We want the density of La3TaO7 (Cmmm) to be 6.88 g/cm³, within 0.01 g/cm³, and vary the biaxial strain in the (001) plane to get there. The calculations use PBE in VASP. The available settings are -1, -0.5, 0, +0.5 and +1 %. Runs at other values are not possible.

A first calculation at -0.5 % gives 6.92 g/cm³. So far the result is too high. From physics we know that stretching a crystal usually lowers its density. Following that, the next run is at 0 %, which gives 6.88 g/cm³. With this, the target 6.88 g/cm³ is met within the tolerance. The search is complete.